To find which of 12 crystals of space group I-42d has a band gap of 7.6 eV within 0.2 eV, we run LDA calculations in Quantum ESPRESSO, one candidate at a time.

Earlier calculations give the mean nearest-neighbour distance of each candidate, as listed below.

```json
[
  {"candidate": "AlAgTe2", "mean nearest-neighbour distance (Å)": 2.6401},
  {"candidate": "SiO2", "mean nearest-neighbour distance (Å)": 1.6094},
  {"candidate": "AgBS2", "mean nearest-neighbour distance (Å)": 2.0630},
  {"candidate": "AlAgO2", "mean nearest-neighbour distance (Å)": 1.8960},
  {"candidate": "Mg2TeSe", "mean nearest-neighbour distance (Å)": 2.6034},
  {"candidate": "LiPN2", "mean nearest-neighbour distance (Å)": 1.7382},
  {"candidate": "CuGeP2", "mean nearest-neighbour distance (Å)": 2.2365},
  {"candidate": "AlAuSe2", "mean nearest-neighbour distance (Å)": 2.4338},
  {"candidate": "CaGeN2", "mean nearest-neighbour distance (Å)": 1.9861},
  {"candidate": "CO2", "mean nearest-neighbour distance (Å)": 1.3841},
  {"candidate": "MgGeP2", "mean nearest-neighbour distance (Å)": 2.3629},
  {"candidate": "GeO2", "mean nearest-neighbour distance (Å)": 1.7421}
]
```

Earlier results for crystals of space group I-42d show that those with a larger mean nearest-neighbour distance mostly have a smaller band gap, which helps guide the choice here. First up is AlAuSe2, which gives 0.0 eV. That is too low, so we turn to a crystal with a smaller mean nearest-neighbour distance: CO2, whose mean nearest-neighbour distance is 1.3841 Å. It gives 7.6 eV. So this crystal is the one sought, found in two runs.